PBEsol+D3(BJ) calculations in GPAW locate the biaxial strain in the (010) plane that gives AlGa5As3P3 (Pm) a minimum direct gap of 0.74 eV, within 0.03 eV. Before these runs, PBE relaxes each crystal structure. The available runs cover 0, +1.2, +2.4 and +3.6 % and no settings in between.

Starting at 0 %, the result is 0.94 eV.

The search opens at the extreme end of the range, and the result there is too high. That leaves settings on one side only. We run +2.4 % next and obtain 0.51 eV.

From the last two runs, a linear estimate gives about +1.1 %. The closest setting is +1.2 %, and it gives 0.73 eV.

This is close enough to 0.74 eV to meet the tolerance, so no further runs follow.

The runs described above appear below in chronological order.

```
strain (%)  minimum direct gap (eV)
0                              0.94
2.4                            0.51
1.2                            0.73
```